Exercise: at which biaxial strain in the (10-10) plane does the volume per atom of ZrGe2SnO6 (R3m) reach 13.51 Å³, within 0.02 Å³? Calculations with LDA in VASP answer this. The available settings are limited to -1, 0, +1 and +2 %.

The first run, at +1 %, gives 13.80 Å³.

So far the result is too high, and stretching a crystal usually gives it more volume. This points to 0 %, which gives 13.65 Å³.

The last two runs, joined by a straight line, meet the target at about -0.9 %. At -1 %, the nearest setting, the result is 13.50 Å³.

The result meets the target 13.51 Å³ within the tolerance, so no further run is needed.